In this example, runs with PET-OMat-S+D3(BJ) in UPET 0.3.1 are made at different settings of biaxial strain in the (001) plane until the mean nearest-neighbour distance of Al3SbP2 (I-4m2) lies within 0.0009 Å of 2.4386 Å. The admissible settings are -0.8, 0, +0.8 and +1.6 %, and no values between them are computed.

The first run, at -0.8 %, gives 2.4216 Å. So far the value is too low. It is known that stretching a crystal usually moves its atoms apart. The search therefore moves to 0 %, with the result 2.4276 Å. A linear estimate gives about +1.47 %. The next run uses the nearest available setting, +1.6 %, and yields 2.4388 Å. This agrees with the target of 2.4386 Å to within the tolerance, which ends the search after three runs.